## Selecting a crystal with a set mean nearest-neighbour distance from crystals that contain lanthanum

The search covers 12 crystals that contain lanthanum and looks for a mean nearest-neighbour distance of 2.198 Å within 0.020 Å. Each candidate is calculated in turn with PBE in the unnamed code. Known mean atomic mass for all candidates:

| candidate | structure | mean atomic mass (u) |
|---|---|---|
| La2NiS4 | I4/mmm | 66.39 |
| Ba2LaTaO6 | P4/mmm | 69.05 |
| LaCrSb3 | Pbcm | 111.24 |
| LaGaO3 | R-3c | 51.33 |
| LaCoO3 | R-3c | 49.17 |
| LaRhO3 | R-3c | 57.96 |
| K2LaScNb4O12 | I4/mmm | 41.28 |
| La2TiCuS6 | Fm-3m | 58.16 |
| LaOF | R-3m | 57.97 |
| La2Al3BiO9 | P-3m1 | 47.45 |
| La2Fe3Ru3Si4 | P2/m | 71.74 |
| LaScTa2Se8 | Cm | 98.13 |

In earlier results on crystals that contain lanthanum, mean atomic masses and mean nearest-neighbour distances mostly rise together, a higher mean atomic mass going with a larger mean nearest-neighbour distance. The search relies on this. First, LaCrSb3 is calculated. Its mean nearest-neighbour distance is 2.921 Å. The result lies above the target, so the search moves to a lower mean atomic mass. LaRhO3, at 57.96 u, gives 2.124 Å. The linear estimate from the last two results is a mean atomic mass of about 62.91 u. The closest candidate left is La2NiS4, at 66.39 u, which gives 2.626 Å. From a straight line through the last two runs, the target lies near a mean atomic mass of 59.20 u. La2TiCuS6 (58.16 u) is nearest among the rest and gives 2.529 Å. Since the value is too high, the next candidate is LaOF, whose mean atomic mass is lower (57.97 u). Result: 2.466 Å. After five runs, the search stops with no crystal found. The results and the guiding rule place the required mean atomic mass between 57.96 u and 57.97 u. None of the remaining candidates lies there, and the nearest value obtained is 2.124 Å, for LaRhO3.